# Searching among films with (11-20) faces for a chosen ionisation energy

This study searches among 10 films with (11-20) faces for one with an ionisation energy of 5.76 eV, to within 0.07 eV, calculating candidates one by one with PBEsol in VASP 6.6.1. The mean nearest-neighbour distance of each candidate is already known from earlier calculations and is listed in the table below.

| candidate | crystal structure | film | mean nearest-neighbour distance (Å) |
|---|---|---|---|
| AlN(11-20) | wurtzite | 7.8 Å | 1.84 |
| BN(11-20) | wurtzite | 7.6 Å | 1.49 |
| Ga3SbAs2(11-20) | P3m1 | 6.2 Å | 2.48 |
| K2BrCl(11-20) | R-3m | 6.8 Å | 3.12 |
| LiScS2(11-20) | P-6m2 | 8.7 Å | 2.45 |
| SrHfBiSb(11-20) | R3m | 8.5 Å | 2.93 |
| AlIn3N4(11-20) | P3m1 | 8.6 Å | 2.01 |
| Zn5Cd3Hg2O10(11-20) | – | 8 Å, Hg at the surface | 1.97 |
| InBSb2(11-20) | P3m1 | 8.1 Å | 2.40 |
| MgAlGaO4(11-20) | R3m | 6.3 Å | 1.86 |

Among films with (11-20) faces, a larger mean nearest-neighbour distance has mostly gone together with a lower ionisation energy in earlier results, and the search uses this as a guide.

The first candidate is K2BrCl(11-20), and its ionisation energy comes out as 5.52 eV. To raise the value toward the target, we move to a smaller mean nearest-neighbour distance with SrHfBiSb(11-20), whose mean nearest-neighbour distance is 2.93 Å. Its result is 3.74 eV. The result for SrHfBiSb(11-20) moved away from the target, contrary to the rule of thumb, so the mean nearest-neighbour distance is evidently not all that counts. The search continues. As the result falls short of the target, we turn to a crystal with a smaller mean nearest-neighbour distance, namely AlN(11-20) (1.84 Å), which yields 5.73 eV. This is the crystal the search was looking for, so no further candidates need to be checked.